This search uses r2SCAN+rVV10 in VASP 6.6.1 to find out at which thickness of a hydrogen-capped film with (111) faces the band gap of Sn (diamond) comes to 0.47 eV, within 0.03 eV. For the record, r2SCAN was used to relax the crystal structures before these values were calculated. Runs can be done only at 3.8, 7.6, 11.3 and 15.1 Å, and at no other settings.

The first run, at 15.1 Å, gives 0.18 eV. Run one used an extreme setting, and its value was too low. That leaves settings on one side only, and 11.3 Å comes next, giving 0.29 eV. Still not far enough, although the direction was right. At 3.8 Å, the result is 0.86 eV. One result is on each side of the target, at 3.8 Å and 11.3 Å. The run at 7.6 Å in between comes out at 0.49 eV. That falls within tolerance, which finishes the search in four runs.